# Finding the thickness of a film with (11-20) faces at which ZrSiC2 (R3m) reaches a given band gap

To find the thickness of a film with (11-20) faces that gives ZrSiC2 (R3m) a band gap of 0.767 eV within 0.010 eV, I ran PBEsol calculations in GPAW. Settings other than 4.9, 6.6, 8.2 and 9.9 Å cannot be run.

I started at 6.6 Å, which gives 0.736 eV.

This is below the target, and the direction is not yet known. A second run at 9.9 Å gives 0.768 eV.

This meets the target of 0.767 eV within the tolerance, and the search stops after two runs.